The task is to find which of 14 crystals that contain carbon has a shear modulus of 164 GPa, within 5 GPa. The shear modulus is calculated for one candidate at a time with PET-MAD-S 1.6 in UPET. Values of formation energy for each candidate, from earlier calculations, are listed below.

| candidate | structure | formation energy (eV/atom) |
|---|---|---|
| TiWGeC | R3m | -0.43 |
| Si7Ge3Sn3C | Cm | 0.20 |
| ZrTi2VC4 | Pmmm | -0.88 |
| TaWMo2C4 | P-6m2 | -0.14 |
| ZrTiCS | R3m | -1.46 |
| MgZr4GeC2 | P-6m2 | -0.75 |
| TiSi2C3 | P6_3mc | -0.26 |
| GeSnPb2C2 | P3m1 | 1.03 |
| Ta2SiC | Pmm2 | -0.27 |
| Ta8C5 | R-3m | -0.72 |
| ZrNbCN | P3m1 | -1.24 |
| VInC2 | R3m | 0.54 |
| HfWMoC2 | R3m | -0.29 |
| YRe2GeC | Cmcm | -0.38 |

In earlier results for crystals that contain carbon, formation energy and shear modulus mostly change in opposite directions. Candidates are chosen accordingly.

1. First run: HfWMoC2, with a shear modulus of 132 GPa.
2. Too low. Moving to a lower formation energy, the next run is Ta8C5 (formation energy -0.72 eV/atom), with a result of 128 GPa.
3. The result for Ta8C5 does not follow the trend in formation energy. The search is continued with this in mind. Since the value is below the target, ZrNbCN is chosen next for its lower formation energy of -1.24 eV/atom. It yields 163 GPa.

The result matches the target, which identifies this crystal as the one sought and ends the search.